At which pressure does the lattice parameter c of BaNbAl2O6 (I-42m) reach 7.6103 Å, within 0.0009 Å? This is determined here through PBEsol calculations in VASP. The admissible settings are limited to 0, 2, 4 and 6 GPa.

Starting at 6 GPa, the value obtained is 7.5966 Å. At this stage the result is too low. It is known that pressure usually shortens the lattice parameters. The search therefore moves to 2 GPa, where the value is 7.6097 Å. This meets the target within the tolerance. The search concludes after two runs.